Using PBEsol in SIESTA, we search for the biaxial strain in the (111) plane at which the density of BaTiO3 (cubic perovskite) comes to 6.24 g/cm³, allowing a deviation of 0.01 g/cm³. We can run the calculation only at -3, -2, -1 and 0 %.

The search opens with a run at 0 %. It yields 6.15 g/cm³. The value so far is too low. Since stretching a crystal usually lowers its density, the next run moves to -2 %, which gives 6.33 g/cm³. From a linear estimate through the last two points, the target lies at about -1.0 %. At -1 %, the closest available setting, the calculation gives 6.24 g/cm³. This meets the target 6.24 g/cm³ within the tolerance and ends the search after three runs.